### Locating a prescribed elastic constant C44 within crystals of two elements

This section searches 12 crystals of two elements for an elastic constant C44 of 62.13 GPa, with a tolerance of 4.00 GPa. The calculations use MACE-MPA-0 in MACE and proceed candidate by candidate.

For each candidate, the mean nearest-neighbour distance is already known from previous calculations. The table below shows these values.

```
candidate   structure  mean nearest-neighbour distance (Å)
WB2          P6_3/mmc                                 1.94
TiO2           rutile                                 1.96
MgPb3      Cu3Au type                                 3.46
InPd5           P-62m                                 2.83
TiS            I4_1md                                 2.48
TaW3         P4_2/mmc                                 2.63
InAg5           P-62m                                 2.97
La3Mg      Cu3Au type                                 3.64
Cr5Mo3         P4/mmm                                 2.57
Fe7Ni2          P-31m                                 2.53
Ga6O             R-3m                                 2.11
LaSe        rock salt                                 3.05
```

Among crystals of two elements, a larger mean nearest-neighbour distance has in earlier results mostly gone together with a lower elastic constant C44. The search draws on this tendency.

We begin with TiS, which gives 78.16 GPa. This is too high, so a crystal with a larger mean nearest-neighbour distance comes next. It is Cr5Mo3, with a mean nearest-neighbour distance of 2.57 Å, and it gives 76.89 GPa. The result exceeds the target. We therefore turn to InPd5, whose mean nearest-neighbour distance of 2.83 Å is larger. Its value is 38.55 GPa. A straight line through the last two results puts the target at a mean nearest-neighbour distance of about 2.67 Å. Among the remaining candidates, TaW3 comes nearest with 2.63 Å, and it gives 60.28 GPa. With 60.28 GPa, TaW3 lies within the tolerance. The search ends after four runs.